Out of 8 crystals of space group R3, the goal is one with a band gap of 3.167 eV, within 0.100 eV. Candidates are calculated one after another with BLYP in Quantum ESPRESSO. The crystal structures were relaxed beforehand with PBEsol, not with the method used for these values. The mean atomic mass is already known for every candidate, as listed below.

| candidate | mean atomic mass (u) |
|---|---|
| Si3Ge3N8 | 29.59 |
| ScIn3O6 | 48.54 |
| AlIn3O6 | 46.74 |
| AlFeBi2O6 | 59.68 |
| Li2TaNbO6 | 38.37 |
| AlFeBi2Se6 | 97.46 |
| NaLiNb2O6 | 31.17 |
| GaIn3O6 | 51.02 |

Looking at earlier results for crystals of space group R3, the ones with a higher mean atomic mass mostly show a smaller band gap, so the mean atomic mass serves as a guide in the choice.

The calculation for AlFeBi2O6, the first candidate, gives 0.906 eV.

To bring the value up, the next candidate needs a lower mean atomic mass. That is Si3Ge3N8, with 29.59 u, which gives 3.164 eV.

So this crystal is the one, found after two runs.